The question here is which of 12 crystals that contain germanium has a minimum direct gap of 1.329 eV, within 0.100 eV. The minimum direct gap is calculated with LDA in VASP 6.6.1, one candidate at a time. For each candidate the volume per atom is already known from earlier calculations. These values are collected below.

| candidate | volume per atom (Å³) |
|---|---|
| Sc2GeSnO7 (Cm) | 12.9 |
| TaAlGe2O6 (Fm-3m) | 11.0 |
| SiGe (Pm) | 21.1 |
| SrGaGeH (P3m1) | 18.0 |
| ZrTiGe2O6 (P4mm) | 12.5 |
| RbKGe2O3 (R-3m) | 18.5 |
| K2Ge2Se5 (C2/c) | 26.7 |
| HfGeSn2O8 (Cmm2) | 11.3 |
| Al4Ge (R-3m) | 24.6 |
| SrGeO3 (cubic perovskite) | 10.9 |
| Si5GeN8 (Pm) | 10.6 |
| Si3GeC2 (Cmc2_1) | 13.0 |

Earlier results help here. Among crystals that contain germanium, those whose volume per atom is larger mostly have a minimum direct gap that is smaller, and this guides the choice. A first calculation for HfGeSn2O8 yields a minimum direct gap of 1.999 eV. This is too high, so we turn to a crystal with a larger volume per atom: Si3GeC2, with 13.0 Å³. It gives 1.360 eV. It matches the target of 1.329 eV, and the search stops with this crystal.